The task here is to find, among 12 crystals that contain antimony, a crystal whose band gap is 0.66 eV within 0.04 eV. Each candidate is calculated in turn with SCAN in GPAW. The atomic positions and cell shapes had already been relaxed with PBEsol before the present calculations.

The known values of the mean atomic mass for all candidates are collected in the table below.

<table>
<tr><th>candidate</th><th>structure</th><th>mean atomic mass (u)</th></tr>
<tr><td>LaAuSb2</td><td>P4/nmm</td><td>145</td></tr>
<tr><td>Al2BSbP2</td><td>P3m1</td><td>41</td></tr>
<tr><td>Al2InSbAs2</td><td>P3m1</td><td>73</td></tr>
<tr><td>BSbN2</td><td>P3m1</td><td>40</td></tr>
<tr><td>Al2GaSbAs2</td><td>Imm2</td><td>66</td></tr>
<tr><td>Ga2InSb3</td><td>I-4m2</td><td>103</td></tr>
<tr><td>AlIn2SbAs2</td><td>P3m1</td><td>88</td></tr>
<tr><td>TiSb</td><td>NiAs type</td><td>85</td></tr>
<tr><td>AlIn4SbAs2P2</td><td>C2</td><td>82</td></tr>
<tr><td>Al3SbAs2</td><td>P3m1</td><td>59</td></tr>
<tr><td>LuNiSb</td><td>half-Heusler</td><td>118</td></tr>
<tr><td>GaAlSb2</td><td>P-4m2</td><td>85</td></tr>
</table>

The search is guided by a trend seen in earlier results for crystals that contain antimony, namely that those with a higher mean atomic mass mostly have a smaller band gap.

We begin with AlIn2SbAs2, whose band gap comes out at 0.00 eV. To raise the value, the next candidate is Al2BSbP2, with a lower mean atomic mass, namely 41 u. Its result is 1.03 eV. A linear estimate based on the last two points places the target at a mean atomic mass of roughly 58 u. We therefore calculate Al3SbAs2, whose mean atomic mass of 59 u is closest, and obtain 0.99 eV. Since the value is too high, we choose AlIn4SbAs2P2, which has a higher mean atomic mass of 82 u. The calculation yields 0.68 eV. This is close enough to the target of 0.66 eV, so this is the crystal we set out to find.